## Search among crystals that contain tin for a chosen maximum zone-centre phonon frequency without LO shift

Among 10 crystals that contain tin, which has a maximum zone-centre phonon frequency without LO shift of 360 cm⁻¹, within 20 cm⁻¹? To find out, we calculated the maximum zone-centre phonon frequency without LO shift of one candidate at a time with PET-OMat-S+D3(BJ) in UPET. From earlier calculations, the bulk modulus of each candidate is known. We list these values here.

| candidate | bulk modulus (GPa) |
|---|---|
| GeSnSeS3 (P3m1) | 41 |
| Cs6ZnSnSe6 (Cm) | 15 |
| Zn2GeSnN4 (Pc) | 154 |
| HfSn2SeS5 (Cm) | 37 |
| Sr2CaGa3Sn3H3 (R3) | 46 |
| PtSnSe2S2 (Pm) | 52 |
| Ge5SnN8 (R-3m) | 205 |
| V2Sn2SeS7 (P3m1) | 38 |
| Ge2Sn2SeS7 (P3m1) | 40 |
| Hf2Sn2Se5S3 (Cm) | 36 |

For crystals that contain tin, earlier results indicate that the maximum zone-centre phonon frequency without LO shift is mostly higher where the bulk modulus is higher. The choice of candidates follows this trend.

For the first candidate, Cs6ZnSnSe6, the calculation yields a maximum zone-centre phonon frequency without LO shift of 237 cm⁻¹. Too low a value calls for a higher bulk modulus. The next candidate is Ge2Sn2SeS7, at 40 GPa, and it gives 379 cm⁻¹. That matches the target of 360 cm⁻¹, so this is the crystal sought, found after two runs.